**Setting the band gap of CdS (wurtzite) through the choice of shear strain between [11-20] and [0001]**

We look for the shear strain between [11-20] and [0001] that brings the band gap of CdS (wurtzite) to 1.006 eV, to within 0.005 eV, with PBE calculations run in VASP. Calculations are limited to the settings 0, +2.25, +4.5 and +6.75 %.

Starting point: 0 %, giving 1.106 eV.

Since the first run, at an extreme setting, came out too high, the search can only move in one direction. +4.5 % is next and yields 1.046 eV.

A linear estimate based on the last two runs gives about +7.5 %. The closest setting available is +6.75 %, with 1.006 eV.

The result is close enough to 1.006 eV, and the search ends here.